Tuning the band gap of GeTe (R3m) by biaxial strain in the (0001) plane

For GeTe (R3m), the biaxial strain in the (0001) plane is varied until the band gap is within 0.020 eV of 1.089 eV. The runs use PBE0@PBE in GPAW. Geometries come from a prior relaxation with r2SCAN. The available settings are limited to -2, -1, 0, +1 and +2 %.

The search begins at 0 %, which gives 1.264 eV. Too high so far. To find out which way to go, a second run is made at −1 %, with the result 1.185 eV.

A linear estimate based on the last two runs gives roughly −2.2 %. The next run uses −2 %, nearest to that, and yields 1.076 eV. The value falls inside the tolerance, which ends the search.